Which of the crystals of space group I2_12_12_1 has the band gap I want?

The question now is which of 11 crystals of space group I2_12_12_1 has a band gap of 1.3 eV, to within 0.1 eV. I calculate the band gap with HSE06 in the unnamed plane-wave code, one candidate at a time. For every candidate the mean atomic mass is known in advance, as the following table shows.

```
candidate  mean atomic mass (u)
ZnSiSbAs                   72.5
MgSiSbAs                   62.3
AsNO                       35.0
SbNO                       50.6
LiGaSeS                    46.9
PNO                        20.3
ZnCd2Se3                   87.9
Zn2HgTe3                  119.0
LiInSeS                    58.2
CdGeAsP                    72.7
AlAgSeS                    61.5
```

Among crystals of space group I2_12_12_1, a higher mean atomic mass has mostly gone with a smaller band gap in earlier results, so I let that steer the search.

The first candidate is ZnCd2Se3. It gives 1.0 eV. Since the value lies below the target, I choose a crystal with a lower mean atomic mass. This is CdGeAsP (72.7 u), which gives 1.1 eV. A straight line through the last two results puts the target at a mean atomic mass of about 42.3 u. Of the crystals left, LiGaSeS comes nearest, at 46.9 u, and it gives 3.7 eV. From a linear estimate based on the last two results, the target should lie near a mean atomic mass of 70.7 u. The closest remaining candidate is ZnSiSbAs (72.5 u). It gives 1.1 eV. Drawing a straight line through the two latest points, I expect the target at a mean atomic mass of about 70.5 u. I take MgSiSbAs, at 62.3 u, the nearest one left, and obtain 1.3 eV. The result lies within the tolerance of the target, which makes this the crystal I wanted.